The search is among 12 films with (11-20) faces. The target is an ionisation energy of 6.08 eV, within 0.07 eV. Calculations are made singly, with LDA in CP2K. The crystal structures were relaxed beforehand with PBEsol. This is a different method.

Values of band gap from earlier calculations are available for all candidates. They are shown here.

| candidate | crystal structure | film | band gap (eV) |
|---|---|---|---|
| AlGa2As3(11-20) | P3m1 | 6.0 Å | 0.208 |
| Si2Ge5C(11-20) | P3m1 | 7.5 Å | 0.420 |
| MgZn3O4(11-20) | R3m | 8.1 Å | 1.517 |
| MgZnO2(11-20) | P3m1 | 6.5 Å | 2.130 |
| GeSn2Te2Se(11-20) | P3m1 | 8.5 Å | 0.585 |
| GaInS3(11-20) | R3c | 12.7 Å | 1.293 |
| AlInP2(11-20) | P3m1 | 18.0 Å | 1.216 |
| Hg5Ge3Pb2S5(11-20) | – | 9 Å, Pb at the surface | 0.512 |
| InSb(11-20) | wurtzite | 9.2 Å | 0.996 |
| YScO3(11-20) | R3c | 11.1 Å | 3.605 |
| ScAlO3(11-20) | R3c | 7.6 Å | 3.617 |
| Al2PN(11-20) | P3m1 | 8.6 Å | 1.042 |

For films with (11-20) faces, earlier results indicate that band gap and ionisation energy mostly rise together. The candidates are chosen with this in mind.

For AlGa2As3(11-20), taken first, an ionisation energy of 5.18 eV is found.

This is too low. So a crystal with a larger band gap is taken next: MgZn3O4(11-20), with 1.517 eV. It gives 6.07 eV.

This crystal is accordingly the one looked for, and no further crystals are examined.